Objective: find the pressure at which the lattice parameter c of AlIn2AsP2 (P3m1) reaches 10.02 Å within 0.01 Å. Each run is a GFN1-xTB calculation in tblite. Runs are available only at the following settings: 0, 1.5, 3 and 6 GPa.

First run: setting 0 GPa, result 10.10 Å. Because pressure usually shortens the lattice parameters, and the value obtained so far is too high, the search moves to 3 GPa. This run gives 9.96 Å. The last two results, joined by a straight line, put the target near 1.7 GPa. The run is made at 1.5 GPa, the closest available setting, and gives 10.03 Å. The search is terminated: the tolerance is satisfied after three runs.